The task is to find the thickness of a hydrogen-capped film with (110) faces at which the minimum direct gap of Si (diamond) reaches 0.93 eV, within 0.03 eV. revTPSS calculations in VASP provide the answer. The structures are relaxed with PBEsol first and then used as they are. The available runs cover 5.8, 7.7, 9.6 and 11.5 Å and no settings in between.

Starting at 9.6 Å, the result is 1.04 eV. That is too high, and one run does not show which way to go, so the second run uses 11.5 Å. It gives 0.94 eV. That result meets the tolerance, and the search ends after two runs.